We want to find the biaxial strain in the (001) plane at which TiW2 (Cmmm) has an in-plane stress of -2.989 GPa, with a tolerance of 0.600 GPa. To do this, we run MACE-MPA-0 calculations in MACE 0.3.16 at several settings. The available settings are -1.5, -0.75, +0.75 and +1.5 %. Any answer therefore has to be one of these values.

Our first calculation is at +0.75 %. The result is 2.686 GPa.
The result so far is too high. Since more stretching needs more tensile stress, the next setting should lie on the side that corrects this, so we ran -1.5 %, which gave -6.144 GPa.
Drawing a straight line through the last two results, we expect the target near -0.70 %. We take the closest setting we can, -0.75 %, and get -2.938 GPa.
That is close enough to the target of -2.989 GPa, and no further runs were needed. In total the search took three runs.